The task is to find the strain along a shortest lattice vector under uniaxial stress that gives B2PN (single layer) an electron affinity of 3.22 eV, to within 0.01 eV. The electron affinity is calculated with PBE in GPAW. Runs are possible at -1.6, -0.8, 0, +0.8 and +1.6 % and at no other setting.

At -0.8 %, the calculation yields 3.15 eV. The result lies below the target. A single run cannot reveal the trend, so the next run is at 0 %. The value there is 3.18 eV. A linear estimate from the last two runs puts the target near +1.07 %. We run at +0.8 %, the closest available setting, and obtain 3.20 eV. The last two runs define a straight line. It meets the target at roughly +1.60 %, so the next run is at +1.6 %. The value is 3.22 eV. This value is close enough to the target of 3.22 eV. No further run is needed.

The complete sequence of runs is given in the table that follows. Each row corresponds to one run, in chronological order.

```
strain (%),electron affinity (eV)
-0.8,3.15
0,3.18
0.8,3.20
1.6,3.22
```